We looked for a crystal among 10 crystals that contain magnesium whose minimum direct gap is 4.55 eV, within 0.10 eV, calculating one candidate at a time using PBEsol in VASP.

The mean atomic mass of every candidate is already known and is listed below.

| candidate | structure | mean atomic mass (u) |
|---|---|---|
| MgZn2BeS4 | R3m | 36.54 |
| Mg2CrMoO8 | Amm2 | 27.05 |
| MgBeO2 | P3m1 | 16.33 |
| CaMgTi2O6 | Imm2 | 25.61 |
| Mg2Pb2SeS3 | P3m1 | 79.77 |
| MgSnSbP | I2_12_12_1 | 73.94 |
| Mg4TiN4 | P-43m | 22.35 |
| MgHg2S3 | P3m1 | 86.94 |
| Mg3ZnO4 | Pm-3m | 25.29 |
| Mg5TeS4 | I-4m2 | 37.74 |

For crystals that contain magnesium, previous calculations suggest a simple rule: where the mean atomic mass is higher, the minimum direct gap is mostly smaller. The next candidate is picked accordingly.

First in line is Mg4TiN4. Its minimum direct gap is 2.69 eV.

Since the value is too low, the next candidate should have a lower mean atomic mass. That is MgBeO2, at 16.33 u, and it yields 4.49 eV.

So this is the crystal we were after, and no further candidates need checking.